### ZrMn2Ru4Mo (R-3m): the biaxial strain in the (0001) plane for a given maximum atomic spin moment

The question is which biaxial strain in the (0001) plane brings the maximum atomic spin moment of ZrMn2Ru4Mo (R-3m) to 3.24 μB within 0.01 μB. It is answered by runs with LDA in VASP 6.6.1. Before these calculations, all crystal structures had been relaxed with PBEsol. The available settings are limited to -1.5, -0.75, 0, +0.75 and +1.5 %.

The search begins at +0.75 %, which gives 3.21 μB. This is too low. One run does not show which way to go, so a second run follows at +1.5 %. It gives 3.24 μB. This is within the tolerance of the target. The search ends with two runs in total.